**Selecting from crystals of three elements by formation energy**

PBE calculations in the unnamed plane-wave code, one candidate at a time, are used to find which of 12 crystals of three elements has a formation energy of −1.192 eV/atom to within 0.090 eV/atom. Known mean nearest-neighbour distances of the candidates, from earlier calculations:

| candidate | structure | mean nearest-neighbour distance (Å) |
|---|---|---|
| Si3SnO8 | Immm | 1.812 |
| La2MgIn9 | P-3m1 | 3.309 |
| Nb3CoNi7 | Cm | 2.554 |
| ScIn3O6 | R3 | 2.124 |
| Mn2PCl | P-6m2 | 2.513 |
| LiAgO | I4/mmm | 1.999 |
| NaNbO3 | R3c | 2.002 |
| Hg2AsBr | R-3m | 2.906 |
| Cs2SnI6 | Fm-3m | 3.210 |
| MnFeCo | I4mm | 2.444 |
| Ta2NbN3 | P-62m | 2.099 |
| SiGeO4 | P2_1/c | 1.796 |

Among crystals of three elements, a larger mean nearest-neighbour distance has mostly gone with a higher formation energy in earlier results. The search uses this to pick candidates.

Run 1, SiGeO4: −2.066 eV/atom. Too low, so a crystal with a larger mean nearest-neighbour distance is next: MnFeCo (mean nearest-neighbour distance 2.444 Å). It gives 0.052 eV/atom. A linear estimate puts the target at a mean nearest-neighbour distance of about 2.063 Å. Ta2NbN3 comes nearest with 2.099 Å and yields −1.162 eV/atom. The result is close enough to −1.192 eV/atom, and the search ends with this crystal.